The aim is to identify, among 12 gallium-doped crystals, a crystal with a substitution energy of -0.6 eV within 0.1 eV, calculating the substitution energy of one candidate after another with PET-OMAD-S in UPET.

Earlier calculations give the change in volume per atom of each candidate, as listed in the table below.

```
candidate  crystal structure                                                               defect  change in volume (%)
ZrSiC2                  P3m1                                           Ga-doped, cell of 36 atoms                   0.8
AlRh3               P6_3/mmc                                           Ga-doped, cell of 24 atoms                   0.1
Ge3Sn3N8                  Pm                                           Ga-doped, cell of 28 atoms                  -1.7
Si                      Ia-3                                           Ga-doped, cell of 32 atoms                   0.2
SiO2                P4_2/mnm                                           Ga-doped, cell of 24 atoms                   3.7
Ta5Ge3                I4/mcm                                           Ga-doped, cell of 32 atoms                   0.0
SiGe2Sn                  R3m                                           Ga-doped, cell of 32 atoms                  -1.6
Cd3Se2S                P-3m1                                           Ga-doped, cell of 24 atoms                  -1.1
SiGe                     R3m                                           Ga-doped, cell of 30 atoms                   0.5
Ti2SiGe                 P2/m  Ga-doped, +1.5% biaxial strain in the (001) plane, cell of 24 atoms                  -0.2
Si5Ge3C2                 R3m                                           Ga-doped, cell of 30 atoms                  -0.2
InRh               CsCl type                                           Ga-doped, cell of 32 atoms                  -1.0
```

Earlier results for gallium-doped crystals show that those with a larger change in volume per atom mostly have a higher substitution energy, and this guides the choice of candidates. Starting with Ga-doped Ta5Ge3, the calculation gives 0.2 eV. As the result is too high, the search moves to a smaller change in volume per atom and takes Ga-doped InRh (-1.0 %), which comes out at -0.3 eV. A linear estimate through the previous two points places the target at a change in volume per atom near -1.6 %. Of the untried candidates, Ga-doped SiGe2Sn with -1.6 % lies closest and comes out at -0.2 eV. With Ga-doped SiGe2Sn the value went the wrong way, despite what the change in volume per atom suggested, so more than the change in volume per atom is at work here. Further candidates follow. To bring the result down, a crystal with a smaller change in volume per atom is needed, and Ga-doped Ge3Sn3N8, with a change in volume per atom of -1.7 %, gives -0.6 eV. The value is close enough to the target of -0.6 eV, so the search ends with this crystal.